Target: change in volume per atom of 1.340 %, tolerance 0.200 %. Candidates: 12 carbon-doped crystals. Method: PET-OMat-S+D3(BJ). Program: UPET 0.3.1. Calculations are made one candidate at a time.

The distance to the site's neighbours of each candidate, known from earlier calculations, is listed below.

```
candidate  crystal structure                     defect  mean distance to neighbours (Å)
Si2GeN4                  R3m  C-doped, cell of 28 atoms                            1.911
Ga2InAs3                P3m1  C-doped, cell of 36 atoms                            2.136
BSb              zinc blende  C-doped, cell of 54 atoms                            2.259
ScN                rock salt  C-doped, cell of 32 atoms                            2.254
MoSe2               P6_3/mmc  C-doped, cell of 24 atoms                            2.030
Sc4AlN5                 R-3m  C-doped, cell of 40 atoms                            2.231
As2S3                   C2/m  C-doped, cell of 30 atoms                            2.357
Hf2Si2SeS               P4mm  C-doped, cell of 24 atoms                            2.347
Si5GeN8                   Cc  C-doped, cell of 28 atoms                            1.802
GaAl3N4                P-43m  C-doped, cell of 32 atoms                            1.930
Ga2AsP                Pmn2_1  C-doped, cell of 32 atoms                            2.023
Al2PN                    R3m  C-doped, cell of 28 atoms                            1.993
```

Selection rule, valid for carbon-doped crystals: a larger distance to the site's neighbours mostly indicates a smaller change in volume per atom, according to earlier results.

The first candidate is C-doped BSb. Its change in volume per atom is -0.355 %.

Below target. Selecting a smaller distance to the site's neighbours: C-doped MoSe2, distance to the site's neighbours 2.030 Å, result -0.919 %.

For C-doped MoSe2, the deviation from the target increased, against the expected tendency. This shows that distance to the site's neighbours is not the only factor. The search proceeds. Since the value falls short of the target, the search moves to a smaller distance to the site's neighbours. C-doped Si5GeN8, at 1.802 Å, gives 1.152 %.

The result agrees with the target of 1.340 % within the tolerance. This crystal is therefore the one sought, found after three runs.